## Selecting among point defects in crystals that contain aluminium by their substitution energies

This search targets a substitution energy of 1.683 eV (within 0.100 eV) among 12 point defects in crystals that contain aluminium. I calculate candidates one by one with PET-OMat-S in UPET.

I start from the distance to the site's neighbours values of the candidates, known from earlier calculations and collected in the following table.

```
candidate    crystal structure                                                                 defect  mean distance to neighbours (Å)
ZrHfAl4C5                  R3m                                             Zn-doped, cell of 33 atoms                           2.0995
Al3CoCu                   P3m1                                             Pt-doped, cell of 30 atoms                           2.6318
NbAl5Ni2                I4/mmm                                             Co-doped, cell of 32 atoms                           2.5836
BaAlGe                   P-6m2  Zn-doped, +2.25% biaxial strain in the (0001) plane, cell of 24 atoms                           2.5792
AlGa5Sb3As3                 R3                                             Fe-doped, cell of 24 atoms                           2.5194
MgAl4                      P-1                                             Pb-doped, cell of 35 atoms                           3.0551
AlCuS2                   I-42d                                             Ga-doped, cell of 32 atoms                           2.3125
AlN                  rock salt                                             Ge-doped, cell of 54 atoms                           2.2510
Al2GaSb2As                Imm2                                             Sn-doped, cell of 30 atoms                           2.8008
TiNbAl2Ru4              P4/mmm                                             Ga-doped, cell of 32 atoms                           2.6593
Al5CoAg2                 P-3m1                                             Zn-doped, cell of 32 atoms                           2.8540
Al4In2As5P                P3m1                                             Be-doped, cell of 36 atoms                           2.6248
```

Earlier results for point defects in crystals that contain aluminium show that those with a larger distance to the site's neighbours mostly have a lower substitution energy. I use this trend to guide the choice of the next candidate. The first candidate is Co-doped NbAl5Ni2, for which I obtain 0.170 eV. The value lies below the target, so I select Fe-doped AlGa5Sb3As3, with a smaller distance to the site's neighbours of 2.5194 Å. I find 1.724 eV. The value agrees with 1.683 eV within the tolerance, so this crystal is the answer to the search.